Target: a maximum zone-centre phonon frequency without LO shift of 387.2 cm⁻¹, tolerance 20.0 cm⁻¹, among 10 crystals of space group R3m. The calculations use PET-OMAD-S in UPET and treat one candidate at a time. Earlier calculations supply the volumes per atom listed here for all candidates.

| candidate | volume per atom (Å³) |
|---|---|
| YSc2InN4 | 12.258 |
| ZrHf3CN3 | 11.696 |
| Nb3WMo3 | 16.747 |
| MgCdS2 | 23.627 |
| NaAsSe2 | 23.047 |
| Zn3Pb2SeS4 | 24.839 |
| GaSb3As3P | 31.300 |
| BaSrAsI | 37.442 |
| MgPbTeSe | 26.868 |
| Si3Ge11 | 22.082 |

Earlier results on crystals of space group R3m guide the selection. Where the volume per atom is larger, the maximum zone-centre phonon frequency without LO shift is mostly lower. For MgCdS2, the first candidate, the calculation gives 331.2 cm⁻¹. The value is too low. Next comes Si3Ge11, with a smaller volume per atom of 22.082 Å³, and it gives 389.0 cm⁻¹. That is within the tolerance, so this crystal is the one sought. The search stops here.